Calculations with r2SCAN0 in VASP were used to find at which share of O replaced by P the maximum gap near the Fermi level of BeO (wurtzite) came to 11.029 eV, within 0.300 eV. Before these calculations, all structures were relaxed with r2SCAN. The settings open to the runs were limited to 0, 2.78, 4.17 and 6.25 %.

The first run, at 2.78 %, gave 5.867 eV. Since the result was too low and a single run did not show the direction, 6.25 % was tried next. The value there was 4.275 eV. The step had been in the wrong direction. A run at 0 %, on the opposite side, gave 10.901 eV. This met the target within the tolerance. In all, three runs were made.